Here we search 8 films that contain platinum for one whose maximum atomic spin moment comes to 3.789 μB within 0.090 μB. Calculations with LDA in VASP are run for one candidate at a time. Keep in mind that a different method, PBE, was used to relax the crystal structures before these calculations were done. We begin with what earlier calculations tell us: the density of states near the Fermi level of every candidate, shown in the table below.

| candidate | crystal structure | film | DOS within 0.2 eV of the Fermi level (states/eV per atom) |
|---|---|---|---|
| Ni2CuPt(100) | – | 9 Å, Cu at the surface | 1.5 |
| Ni3Pt(111) | Cu3Au type | 4.2 Å | 2.0 |
| Fe2CoPt(010) | Immm | 8.5 Å | 1.1 |
| Ni2PtRu(100) | – | 9 Å, Ru at the surface | 2.0 |
| MnFeCoPt(110) | P4mm | 8.2 Å | 0.8 |
| VPt3(111) | Cu3Au type | 9.0 Å | 1.3 |
| NiPt(100) | – | 9 Å, Pt at the surface | 1.9 |
| Ni2PdPt(100) | – | 9 Å, Pd at the surface | 1.8 |

A useful guide here comes from earlier results for films that contain platinum. In these, a higher density of states near the Fermi level is mostly found together with a smaller maximum atomic spin moment, and we chose candidates accordingly. Our first choice is Ni2PtRu(100), with a calculated maximum atomic spin moment of 0.600 μB. We need to bring the value up, so the next crystal should have a lower density of states near the Fermi level. We pick MnFeCoPt(110) (0.8 states/eV per atom) and get 3.768 μB. This is the crystal we were looking for, so the search ends here after two runs.